The target here is a mean nearest-neighbour distance of 2.5779 Å for Cd3Se2S (P3m1), accepted within 0.0010 Å. Runs at different values of the strain along [0001] under uniaxial stress are calculated with Stillinger-Weber in LAMMPS until one meets it. Runs are available only at the following settings: 0, +1.2, +2.4 and +3.6 %.

A first run is made at 0 %. It gives 2.5701 Å. So far the value is too low. It is known that stretching a crystal usually moves its atoms apart, and this points to +2.4 % as the next setting. The run there returns 2.5846 Å. The last two results define a straight line that reaches the target at about +1.3 %. Since the closest setting available is +1.2 %, the next run uses it and gives 2.5772 Å. This result is within the tolerance, so the search ends here.